At which share of As replaced by P does the lattice parameter a of AlAsO4 (P3_121) reach 5.007 Å within 0.003 Å? Determined by calculations with PBEsol in Quantum ESPRESSO. Of all settings, only 0, 33.3, 66.7 and 100 % can be used for runs.

First run at 66.7 % gives 4.995 Å.

The value is too low, and the direction is not yet known. A second run at 100 % gives 4.978 Å.

The last two runs, joined by a straight line, put the target near 43 %. At 33.3 %, the closest setting available: 5.009 Å.

The search is complete after three runs, as this result lies within tolerance.